Here is how I found the biaxial strain in the (001) plane at which ScGaSiGeO7 (P1) has a band gap of 5.899 eV, to within 0.006 eV. All runs were done with HSE06 in the unnamed plane-wave code. I should add that the structures used here had already been relaxed with r2SCAN. Runs are possible only at -3, -2, -1 and 0 %, so that is the set of settings to choose from.

My starting point was 0 %, and the result there was 5.823 eV.

Because the run at the end of the range already gave too low a value, the remaining candidates all lay on one side of it. Of those, −1 % was next, and it gave 5.897 eV. Since this lies within the tolerance, the search was complete after two runs.